Finding a crystal with a given change in volume per atom among point defects in crystals that contain arsenic

Among 10 point defects in crystals that contain arsenic, we look for a change in volume per atom of 3.38 % within 0.40 %. Candidates are run one after another with PBE in ABINIT.

Earlier calculations give the distance to the site's neighbours of each candidate, listed below.

```
candidate,crystal structure,defect,mean distance to neighbours (Å)
Ga8Sb3As2P3,Pm,"Sn-doped, cell of 32 atoms",2.643
Al4AsP3,Amm2,25% Pb,2.711
GaInAsP,P3m1,25% Si,2.521
AlGa3As2P2,Pmm2,16.7% Cd,2.591
Al3Ga3AsP5,Pmm2,"Sn-doped, cell of 24 atoms",2.621
Al3SbAs2,P3m1,16.7% Be,2.381
In2SbAs,P3m1,25% Zn,2.623
In4SbAsP2,R3m,25% Sn,2.719
GaInAs2,P-4m2,"25% Ge, +1.5% biaxial strain in the (001) plane",2.575
AlGa5As5P,P3m1,20% Te,2.736
```

Guiding the search is a trend seen earlier in point defects in crystals that contain arsenic, whose members with a larger distance to the site's neighbours mostly show a larger change in volume per atom. For Al4AsP3 with 25% Pb, the first candidate, the result is 10.04 %. Above target, so we choose a smaller distance to the site's neighbours. GaInAs2 with 25% Ge (2.575 Å) gives 1.03 %. A straight line through the last two results puts the target at a distance to the site's neighbours of about 2.610 Å. Of the candidates left, Sn-doped Al3Ga3AsP5 comes nearest with 2.621 Å, and it gives 3.26 %. With this result, the crystal that was looked for is found after three runs.